## Screening crystals that contain nitrogen for a target static permittivity

Candidates come from a set of 9 crystals that contain nitrogen, and PBE calculations in the unnamed plane-wave code give the static permittivity of each in turn until one reaches 27.2, within 0.1.

The following table lists the band gap for each candidate, taken from earlier calculations.

```
candidate,band gap (eV)
Hf3Ge3N8 (P-6),1.50
Sc3InN4 (Pmm2),1.40
Al2BN3 (Cmc2_1),4.67
Ga3AlN4 (P-43m),2.15
GaAlN2 (P-4m2),2.65
YAlInN3 (Cm),1.96
YAl2N3 (P3m1),2.11
Si5GeN8 (I-4),3.54
Si2GeN4 (P2_1/m),3.46
```

Among crystals that contain nitrogen, a larger band gap mostly goes with a lower static permittivity, according to earlier results. The search uses this to choose among the candidates.

1. For the first candidate, YAlInN3, the calculation yields a static permittivity of 12.4.
2. The result lies below the target. We move to a smaller band gap and take Sc3InN4 (1.40 eV), which yields 27.2.

This crystal matches the target of 27.2, so no further candidate is needed.